Here the search runs over crystals, not settings: 11 crystals that contain silver, each calculated in turn with MACE-MPA-0+D3(BJ) in MACE 0.3.16, until one has a formation energy of −1.67 eV/atom within 0.08 eV/atom.

Here is the mean nearest-neighbour distance of each candidate, as found in earlier calculations.

```
candidate	mean nearest-neighbour distance (Å)
Ca3Ag3AsP2 (P-6)	2.756
Sc2AlAg3O6 (C2/m)	2.007
Y2ScCu2AgO6 (C2)	1.981
Ag2HgSiTe4 (I-42m)	2.633
SrAgPO4 (Cmcm)	1.808
AlGaAg2O4 (R-3m)	2.008
Ba2CuAgO3 (Cm)	2.080
AgCl (Cmcm)	2.717
NaGa2AgBr8 (Amm2)	2.443
Cu3AgO2 (R-3m)	1.889
InAgP2O6 (C2)	1.726
```

Earlier results show a rule for crystals that contain silver: if the mean nearest-neighbour distance is larger, the formation energy is mostly higher too. The choice follows this rule.

First comes Y2ScCu2AgO6: −2.44 eV/atom. This lies below the target. A crystal with a larger mean nearest-neighbour distance comes next, namely Ba2CuAgO3 (2.080 Å), and the result is −1.67 eV/atom. This is the crystal we were looking for.